Searching crystals that contain oxygen for a wanted minimum direct gap

I looked for a crystal among 12 crystals that contain oxygen whose minimum direct gap is 3.45 eV, allowing 0.10 eV either way, using LDA in PySCF on one candidate at a time. I used structures relaxed with r2SCAN as input for these calculations.

For each candidate the table gives the known mean atomic mass.

| candidate | mean atomic mass (u) |
|---|---|
| Cs6CuAgO2 (P-6m2) | 100.1 |
| CaTiO3 (cubic perovskite) | 27.2 |
| Ba2TiPbO6 (Amm2) | 62.6 |
| Hf3TiO8 (P-4m2) | 59.3 |
| TaSbO5 (Pmc2_1) | 54.7 |
| BaO (rock salt) | 76.7 |
| PbTiO3 (cubic perovskite) | 60.6 |
| KYSn2O6 (Amm2) | 46.1 |
| MgO (CsCl type) | 20.2 |
| LaLuO3 (P-6m2) | 72.4 |
| TiO2 (P6_222) | 26.6 |
| SrSnO3 (cubic perovskite) | 50.9 |

Earlier results for crystals that contain oxygen show that those with a higher mean atomic mass mostly have a smaller minimum direct gap. I use this to guide the choice. My first calculation is for LaLuO3. The result is 1.78 eV. The result is too low. Next is TiO2, whose mean atomic mass is lower at 26.6 u, and it gives 3.36 eV. The result is close enough to 3.45 eV, which makes this the crystal I was after.